## The biaxial strain in the (001) plane at which GaInAsN (Pm) reaches a target mean nearest-neighbour distance

Runs with PBE in VASP 6.6.1 are used to find the biaxial strain in the (001) plane at which GaInAsN (Pm) has a mean nearest-neighbour distance of 2.1886 Å, to within 0.0007 Å. Calculations are available only at the following settings: -0.5, 0, +0.5 and +1 %.

The first setting tried is -0.5 %, and the value there is 2.1827 Å.

Because stretching a crystal usually moves its atoms apart, a value that is too low points the search towards 0 %, where the result is 2.1865 Å.

The last two runs, joined by a straight line, point to about +0.28 %. The nearest setting that can be used is +0.5 %, giving 2.1902 Å.

Neither 0 % nor +0.5 %, which are neighbouring settings, gives a result within the tolerance, although the target of 2.1886 Å lies between their values. The better of the pair is +0.5 %, giving 2.1902 Å. Interpolating linearly, the target would be met at about +0.28 %.